The question is at which pressure the volume per atom of Pt (fcc) reaches 14.3 Å³, within 0.1 Å³. Calculations with MEAM in LAMMPS answer it. The only settings that can be computed are 0, 4, 8 and 16 GPa.

The first setting tried is 0 GPa. The calculation gives 15.0 Å³. At this point the value is too high. The relevant fact is that pressure lowers the volume per atom. This points to 8 GPa as the next setting. The run gives 14.6 Å³. A straight line through the two latest runs suggests about 14.0 GPa. The run is made at 16 GPa, the closest available setting. It gives 14.3 Å³. The result falls inside the tolerance. The search is complete.

The table below gives each run in turn. The sequence matches the order of the work.

```
pressure (GPa)  volume per atom (Å³)
0                               15.0
8                               14.6
16                              14.3
```